Consider ZrHfTi2Si4Ge4 (C222). Calculations with r2SCAN in VASP are used to find the strain along [010] under uniaxial stress at which its mean nearest-neighbour distance equals 2.639 Å, to within 0.002 Å. The setting cannot be varied freely here, because results can be obtained at -1.5, -0.75, 0, +0.75 and +1.5 % and at no other values.

Starting at -1.5 %, we find 2.605 Å. So far the value is too low. Since stretching a crystal usually moves its atoms apart, the next setting should lie on the side that corrects this, and we therefore try 0 %, which gives 2.628 Å.

If the last two results are joined by a straight line, the target falls at about +0.72 %. We calculate at +0.75 %, the available setting nearest to it, and get 2.640 Å. The result lies within the tolerance, and the search for 2.639 Å is complete after three runs.